Goal: a formation energy of -1.3638 eV/atom, within 0.0600 eV/atom. Candidates: 11 crystals that contain iridium. Method: PBE in VASP 6.6.1, one candidate per run. We already know the mean nearest-neighbour distance of every candidate from earlier calculations. Here they are.

| candidate | structure | mean nearest-neighbour distance (Å) |
|---|---|---|
| IrRu4 | P-3m1 | 2.6580 |
| CoIrW6 | Pm-3 | 2.5482 |
| TiNbIr2O8 | Cmmm | 2.0036 |
| Al8Cu2PtIr | C222 | 2.5670 |
| Al9Ir2 | P2_1/c | 2.5392 |
| Al6Co2AgIr3 | P-3m1 | 2.5419 |
| Fe2NiIr | P3m1 | 2.5608 |
| Ni3Ir | Cu3Au type | 2.5562 |
| NiIr2RuSi8 | P2/m | 2.3993 |
| Co2Ir | CdI2 type | 2.5114 |
| IrMoO4 | Cmmm | 1.9924 |

Earlier results for crystals that contain iridium give a useful rule. A larger mean nearest-neighbour distance mostly comes with a higher formation energy. So the mean nearest-neighbour distance guides the choice. First candidate: IrRu4. Result: -0.0112 eV/atom. Too high. We move to a smaller mean nearest-neighbour distance and pick IrMoO4, whose mean nearest-neighbour distance is 1.9924 Å. This gives -1.3337 eV/atom. This is the crystal we wanted. It took two runs.